For SiGe6Sn5 (P31m) I wanted the biaxial strain in the (0001) plane at which the density reaches 5.001 g/cm³, within 0.020 g/cm³. I searched for it with PW91 calculations in VASP 6.6.1. The settings are limited to -1, 0, +1 and +2 %, so any run has to use one of them.

The first run, at 0 %, gave 5.123 g/cm³. The value so far is too high. Since stretching a crystal usually lowers its density, I moved to +2 %, which gave 4.959 g/cm³. Since the target falls between the runs at 0 % and +2 %, I chose +1 %, between the two. It gave 5.042 g/cm³. No setting met the tolerance. The target of 5.001 g/cm³ lies between the results for +1 % and +2 %, which are neighbouring settings, but neither result is close enough. The closer of the two is +1 %, at 5.042 g/cm³. A straight line between the two results reaches the target at about +1.5 %.

The runs described above appear in the table below, earliest first.

\begin{tabular}{lr}
\hline
strain (\%) & density (g/cm³) \\
\hline
0 & 5.123 \\
2 & 4.959 \\
1 & 5.042 \\
\hline
\end{tabular}